Which of 11 crystals with the cubic perovskite structure has a lattice parameter a of 4.20 Å, within 0.05 Å? We calculate the lattice parameter a for one candidate at a time with LAK in VASP. Each candidate's mean atomic mass is known in advance, as the following table shows.

```
candidate  mean atomic mass (u)
RbMgF3                    33.35
NdRuO3                    58.66
SrSnS3                    60.50
NaCdCl3                   48.35
KCuCl3                    41.80
KMgF3                     24.08
KNbO3                     36.00
CaZrO3                    35.86
KCdCl3                    51.57
CsPbCl3                   89.29
SrHfO3                    62.82
```

Looking at earlier results for crystals with the cubic perovskite structure, a higher mean atomic mass usually comes with a larger lattice parameter a. The search makes use of this.

First up is SrSnS3, which gives 5.02 Å. Since the result is above the target, the next candidate should have a lower mean atomic mass. We pick KNbO3 (36.00 u), which gives 4.05 Å. From a linear estimate based on the last two results, the target lies at a mean atomic mass of about 39.79 u. Among those left, KCuCl3 is nearest (41.80 u) and gives 4.84 Å. No untried candidate has a mean atomic mass between 36.00 u and 41.80 u, which is where the results so far and the search rule place the wanted crystal. The search therefore ends here without a hit, with KNbO3 closest at 4.05 Å.